Here we search among 10 crystals of three elements for a crystal with an elastic constant C33 of 120.8 GPa, give or take 2.0 GPa. Each candidate is calculated separately with CHGNet 0.3.0+D3(BJ) in the chgnet package.

Before we start, it helps to look at what earlier calculations tell us. The following table gives the mean nearest-neighbour distance for each candidate.

| candidate | structure | mean nearest-neighbour distance (Å) |
|---|---|---|
| BiIO | P4/nmm | 2.680 |
| Bi2Te2Se | R-3m | 3.053 |
| Bi2Te2S | R-3m | 2.995 |
| Al2SeS | P-3m1 | 2.379 |
| Cd2SeS | R3m | 2.561 |
| BiBrO | P4/nmm | 2.610 |
| BiClO | P4/nmm | 2.576 |
| Hg2SeS | R3m | 2.585 |
| Mg2SeS | R3m | 2.461 |
| Zn2SeS | R3m | 2.360 |

We can let earlier results guide the search. Among crystals of three elements, those with a larger mean nearest-neighbour distance have mostly shown a lower elastic constant C33.

1. For BiClO, the first candidate, the result is 37.2 GPa.
2. This is too low, so we next try a crystal with a smaller mean nearest-neighbour distance: Zn2SeS, whose mean nearest-neighbour distance is 2.360 Å. It gives 121.4 GPa.

Since this result falls within the tolerance, we have found the crystal that matches 120.8 GPa, after two runs.